Share of Sr replaced by Ba required for a target distance to the site's neighbours in SrAl2 (cubic Laves)

At which share of Sr replaced by Ba does the distance to the site's neighbours of SrAl2 (cubic Laves) come to 3.520 Å, within 0.002 Å? Calculations with PET-OMat-S in UPET 0.3.1 are used to answer this. No runs can be made at settings other than 0, 6.25, 12.5 and 25 %.

The first run, at 0 %, gives 3.472 Å.
Starting from an extreme setting gave a value that is too low. That leaves settings on one side only, and the next run, with 6.25 %, gives 3.505 Å.
The previous step did not go far enough, so 12.5 % is tried next, with the result 3.514 Å.
Since the last step fell short of the target, the next setting is 25 %. The result is 3.520 Å.
The result lies close enough to the target of 3.520 Å, so no further run is needed.